The density of states near the Fermi level of films that contain tantalum: a search for a given value

This search aimed to find, among 11 films that contain tantalum, one whose density of states near the Fermi level came within 0.03 states/eV per atom of 0.24 states/eV per atom. Each candidate was calculated in turn with r2SCAN using VASP 6.6.1.

The table below lists the mean nearest-neighbour distance of the candidates, as obtained in earlier calculations.

```
candidate       crystal structure    film  mean nearest-neighbour distance (Å)
TaSiC2(11-20)                 R3m   4.8 Å                               1.8879
Ta2NbC3(001)                 Cmcm   6.7 Å                               2.1571
TaW3Si8(001)                 C2/m   7.9 Å                               2.5299
TaC(110)              zinc blende  17.0 Å                               2.0595
TiTaAl2C4(010)               C2/m   4.6 Å                               2.1080
TaVRu2(110)                P4/mmm   8.3 Å                               2.5686
TiTaSi4(100)                 C2/m  20.4 Å                               2.5149
TaMo2(100)                   Fmmm   6.3 Å                               2.5893
TaRu3(111)             Cu3Au type   8.9 Å                               2.6265
TaN(11-20)                WC type   5.9 Å                               2.1098
TaNi3(001)                   Pmmn   4.5 Å                               2.4473
```

For films that contain tantalum, a larger mean nearest-neighbour distance had mostly coincided with a higher density of states near the Fermi level in earlier results, so candidates were selected with this in mind.

1. The search began with TaRu3(111), which gave 1.00 states/eV per atom.
2. The value exceeded the target, and TaC(110), whose mean nearest-neighbour distance of 2.0595 Å was smaller, was calculated next. It gave 0.32 states/eV per atom.
3. As the result lay above the target, TaSiC2(11-20) was taken next for its smaller mean nearest-neighbour distance of 1.8879 Å, and it gave 0.25 states/eV per atom.

The search therefore ended with this crystal, which came within the tolerance of the target.